This section determines the pressure at which W2MoS9 (Cmmm) has a change in volume per atom of −4.017 %, to within 0.300 %, using MACE-MPA-0 calculations in MACE. Only a fixed set of settings could be run, namely 1, 2, 3 and 4 GPa.

I began at 1 GPa, which gave −2.057 %.
At the extreme setting used first, the result came out too high. This left settings on one side only, and the following run, at 3 GPa, gave −5.949 %.
According to a linear estimate, the target lies at about 2.0 GPa. The run at 2 GPa, as close to this as the settings allow, gave −4.051 %.
The result meets the target of −4.017 % within the tolerance, which ended the search after three runs.